To find a crystal among 15 crystals that contain tin with an elastic constant C44 of 25.5 GPa to within 4.0 GPa, sequential r2SCAN calculations were carried out in the unnamed plane-wave code.

For each candidate, the volume per atom had been obtained in earlier calculations. These values are shown below.

| candidate | structure | volume per atom (Å³) |
|---|---|---|
| Sr3SnO | Pm-3m | 27.256 |
| GeSn4Te5 | R-3m | 31.129 |
| Si7SnC8 | F-43m | 10.987 |
| CuAg2Sn | I-4m2 | 17.333 |
| SiSn5 | P-3m1 | 32.599 |
| IrSn2 | fluorite | 21.524 |
| SiGe4Sn3 | P-43m | 26.700 |
| GeSnO4 | I4_1/a | 10.348 |
| NiCuAgSn | F-43m | 14.902 |
| InSn | NiAs type | 28.964 |
| GeSnO4 | P-42_1m | 10.655 |
| Sr2SnBiP2 | P4mm | 29.632 |
| Zn2SiSnP4 | I-4 | 20.697 |
| Ba3Sn2O7 | I4/mmm | 15.468 |
| Si3Sn | P3m1 | 23.498 |

Among crystals that contain tin, a larger volume per atom had mostly gone with a lower elastic constant C44 in earlier results, and this was used to select the next candidate. The calculation for SiGe4Sn3, the first candidate, yielded 50.4 GPa. The value lay above the target, and the search moved to a larger volume per atom. The candidate GeSn4Te5, with a volume per atom of 31.129 Å³, gave 50.0 GPa. This result was too high, so a crystal with a larger volume per atom was taken next: SiSn5, with 32.599 Å³, gave 24.2 GPa. This value fell within the tolerance, so the crystal was accepted and the search was concluded.